We search 8 crystals that contain arsenic for an effective hole mass of 0.20 mₑ. The tolerance is 0.01 mₑ. Candidates are calculated one after the other with PBE+D3(BJ) in SIESTA. Structural relaxation was done separately, with PBE. For each candidate, the band gap is known from earlier calculations. The values are as follows.

\begin{tabular}{lr}
\hline
candidate & band gap (eV) \\
\hline
Ga7As6P (R3m) & 0.4 \\
Al4InAs2P3 (R3m) & 1.4 \\
AlGa2As2P (P3m1) & 0.9 \\
Al2Ga3As4P (R3m) & 0.8 \\
Al3In3AsP5 (P1) & 1.5 \\
Al5InAsP5 (R3) & 1.9 \\
Zn2As2O7 (C2/m) & 1.8 \\
Al3Ga3AsP5 (P1) & 1.5 \\
\hline
\end{tabular}

Earlier results for crystals that contain arsenic show that a larger band gap mostly goes with a larger effective hole mass. This guides the choice.

The first candidate is Ga7As6P. Its effective hole mass comes out at 0.07 mₑ. Since the value is too low, we try Al2Ga3As4P. Its band gap of 0.8 eV is larger. The result is 0.15 mₑ. Below the target, the search moves to a larger band gap and takes AlGa2As2P (0.9 eV). This gives 0.16 mₑ. A straight line through the last two results puts the target at a band gap of about 1.3 eV. Of the remaining candidates, Al4InAs2P3 comes nearest, at 1.4 eV. It gives 0.31 mₑ. The search found no matching crystal. Judging by the results and the guiding rule, the wanted band gap lies between 0.9 eV and 1.4 eV. The untried candidates all fall outside these limits. Of the computed crystals, AlGa2As2P came nearest, at 0.16 mₑ.